In this search, the setting that changes is the share of Ga replaced by In, and the goal is a volume per atom of 16.7 Å³ for AlGa (Pm), within 0.2 Å³. All runs use r2SCAN in the unnamed code. The calculations can only be carried out at a fixed set of settings, namely 0, 25, 50, 75 and 100 %.

A first calculation at 75 % yields 20.3 Å³. The value is above the target, but from one run we cannot yet tell which way the setting should change. A second run at 25 % gives 17.9 Å³. Following a straight line through the latest two runs leads to roughly 0 %. At 0 %, the closest setting, the value is 16.6 Å³. The value now falls within the accepted range around the target, so the search is complete after three runs.